Finding the share of C replaced by Si that gives Nb2CN (Amm2) the wanted density

The question here is what share of C replaced by Si brings the density of Nb2CN (Amm2) to 7.452 g/cm³, to within 0.060 g/cm³. Calculations with r2SCAN in VASP answer it. The settings we could run are 0, 33.3, 66.7 and 100 %. Nothing in between was computed.

Starting point 0 %, result 7.866 g/cm³. First run: an extreme setting, and the value is too high. There is nothing further out in that direction, so the search moves the other way. 33.3 % gives 7.444 g/cm³. That meets the target of 7.452 g/cm³ within the tolerance. The search is finished.